Aim: find the biaxial strain in the (001) plane at which the volume per atom of NbCr2MoN2 (P4mm) reaches 10.549 Å³, within 0.010 Å³. Calculations with PBEsol in GPAW answer this. Runs are possible only at -1.5, -1, -0.5 and 0 %.

First run at 0 %. Result: 10.625 Å³. The value is too high. We know that stretching a crystal usually gives it more volume. So we move to -0.5 %. The result is 10.545 Å³. This is close enough. The search stops.